The aim was to find the strain along [11-20] under uniaxial stress for which the transverse strain of GaP (wurtzite) equals 0.32 % within 0.03 %. All runs used SevenNet-0+D3(BJ) in SevenNet. Calculations are available only at the following settings: -1, -0.5, +0.5 and +1 %.

An initial calculation at −0.5 % yields 0.16 %.

Because a crystal that is stretched in one direction usually shrinks across it, a value that is too low indicates on which side the target lies. The next run was therefore made at −1 % and yielded 0.33 %.

This agrees with the target of 0.32 % within the tolerance, and the search ends after two runs.